The task is to pick, from 12 crystals that contain copper, a crystal with a Young's modulus of 32.1 GPa within 6.0 GPa. We calculate the Young's modulus with PET-OMat-S in UPET, one candidate at a time. The following table gives the volume per atom of the candidates, as found in earlier calculations.

```
candidate           volume per atom (Å³)
CoNi2Cu6Pt3 (Pmm2)                12.643
In3Cu3AgSn (Pmm2)                 19.311
ZnCuAgSnSe4 (C2)                  25.495
Co2Ni2CuPd (P3m1)                 11.880
Cu3TeSe (Pmm2)                    18.335
Ni2Cu3 (Immm)                     11.293
NaCuSe (P4/nmm)                   19.154
InCuAu2Sn2 (Immm)                 20.962
Cu2PtW (P4/mmm)                   14.105
CoCu (Pmmn)                       11.335
CuAuSn8 (C222)                    25.568
InCu9Sn2 (P-6m2)                  15.522
```

The choice is guided by a trend seen in earlier results for crystals that contain copper: a larger volume per atom mostly comes with a lower Young's modulus.

Starting with Cu2PtW, we obtain 103.5 GPa.

Since the result is too high, we move to In3Cu3AgSn, whose volume per atom of 19.311 Å³ is larger. Its result is 55.6 GPa.

From a linear estimate based on the last two candidates, a volume per atom of about 21.865 Å³ should meet the target. The nearest remaining crystal is InCuAu2Sn2, with 20.962 Å³, and its result is 32.1 GPa.

This crystal is the one we were looking for, found after three runs.